We next determine the share of P replaced by As that gives In4SbP3 (I-42m) a volume per atom of 27.5 Å³, within 0.1 Å³, through a series of PBEsol calculations in VASP. Runs are available at 0, 33.3, 66.7 and 100 % and at no other settings.

Our first calculation was done at 100 %. It yields 29.8 Å³. Because the first run was already at a limit of the range and came out too high, the remaining choices all fall on one side. 66.7 % was next in line and produced 29.0 Å³. Following a straight line through the two most recent runs, we expect the target around 4 %. At 0 %, the nearest available setting, we obtain 27.5 Å³. This meets the target of 27.5 Å³ within the tolerance, which concludes the search.